To find the pressure at which PdPb2 (I4/mcm) has a density of 11.91 g/cm³ within 0.02 g/cm³, runs at several settings are calculated with MACE-MPA-0 in MACE 0.3.16. Calculations are available only at 0, 0.5, 1 and 1.5 GPa.

A first run at 0 GPa yields 11.86 g/cm³.

The value found up to this point is too low. Pressure raises the density, so the search moves to 1 GPa, where the result is 12.05 g/cm³.

The runs at 0 GPa and 1 GPa lie on either side of the target, so 0.5 GPa, between them, is tried. It gives 11.95 g/cm³.

Since 0 GPa and 0.5 GPa are neighbouring settings whose results bracket the target of 11.91 g/cm³, and neither is within the tolerance, no setting fits. The best available is 0.5 GPa, giving 11.95 g/cm³. Joining the two results by a straight line suggests about 0.28 GPa.